Calculations with PET-OMAD-S (UPET) were used to establish which pressure brings the elastic constant C11 of Si (diamond) to 146.00 GPa, with a tolerance of 2.00 GPa. Runs are restricted to 0, 2, 4, 6 and 8 GPa.

The search begins at 0 GPa, where the result is 137.44 GPa. The first run was made at one end of the available range, and its result was too low. Only settings on one side of it therefore remain, and the next run uses 4 GPa, which gives 153.51 GPa. Next, 2 GPa is chosen as the available setting nearest to 2.1 GPa, where a straight line through the last two results meets the target. It gives 145.56 GPa. The result meets the target of 146.00 GPa within the tolerance, which ends the search.